Memo: biaxial strain in the (0001) plane needed to reach a target density of states near the Fermi level for LaCo5 (P6/mmm)

To find the biaxial strain in the (0001) plane that brings the density of states near the Fermi level of LaCo5 (P6/mmm) to 1.678 states/eV per atom (within 0.002 states/eV per atom), a series of PBE calculations was run in GPAW. Runs are available only at -2, -1, 0, +1 and +2 %.

Run 1 was made at 0 % and gave 1.648 states/eV per atom.

That is too low, and one run does not show which way to go. A second run at -2 % gives 1.568 states/eV per atom.

Drawing a straight line through the last two results puts the target near +0.8 %. At +1 %, the nearest setting available, the result is 1.678 states/eV per atom.

Since this is within tolerance, the search ends after three runs.

The table below gives every run from this memo, in order of execution.

| strain (%) | DOS within 0.2 eV of the Fermi level (states/eV per atom) |
|---|---|
| 0 | 1.648 |
| -2 | 1.568 |
| 1 | 1.678 |